Question: which biaxial strain in the (010) plane brings the density of La2TaSbO8 (Cm) to 7.05 g/cm³, within 0.02 g/cm³? Method: PBEsol in the unnamed code. Runs are available only at -1, 0, +1 and +2 %.

First run: 7.26 g/cm³ at 0 %.

The last result was too high. The choice of the next setting follows from the fact that stretching a crystal usually lowers its density. That setting is +2 %. It yields 7.04 g/cm³. This is within the tolerance of the target. The search ends.